At what biaxial strain in the (100) plane does the density of ZrO2 (P2_1/c) reach 5.70 g/cm³, within 0.01 g/cm³? Calculations with PBE in VASP are used to answer this. Calculations are available only at -1.6, -0.8, 0, +0.8 and +1.6 %.

A first calculation at 0 % gives 5.67 g/cm³. The value so far is too low. Since stretching a crystal usually lowers its density, the next setting is -0.8 %, which gives 5.72 g/cm³. The results for -0.8 % and 0 %, two neighbouring settings, lie on either side of 5.70 g/cm³ and both miss the tolerance. The best available setting is -0.8 %, giving 5.72 g/cm³. By linear interpolation, the target corresponds to approximately -0.48 %.